# Target lattice parameter a for InSe (single layer): a scan over share of In replaced by Ga

The aim is to find the share of In replaced by Ga at which the lattice parameter a of InSe (single layer) reaches 3.948 Å, within 0.010 Å. Calculations with PBEsol in GPAW 26.7.0 answer this. The set of possible settings was limited to 0, 25, 62.5, 87.5 and 100 %.

The starting point is 100 %. It gives 3.755 Å. Since the first setting lies at one end of the range, a result that is too low leaves only one side open. The search moves to 87.5 %. This run gives 3.783 Å. The last two runs suggest, on a straight line, a setting of about 14 %. The closest available choice is 25 %, which gives 3.925 Å. The last change helped but was not enough. The next setting is 0 %, which gives 3.985 Å. The settings 0 % and 25 % are neighbours, and their results bracket the target of 3.948 Å. Both results miss the tolerance. The closest result, 3.925 Å, comes from 25 %. Interpolating linearly between the two gives an estimate of about 15 %.

For reference, every run from this screening is given below. The rows follow the order of execution.

```
share replaced (%)	a (Å)
100	3.755
87.5	3.783
25	3.925
0	3.985
```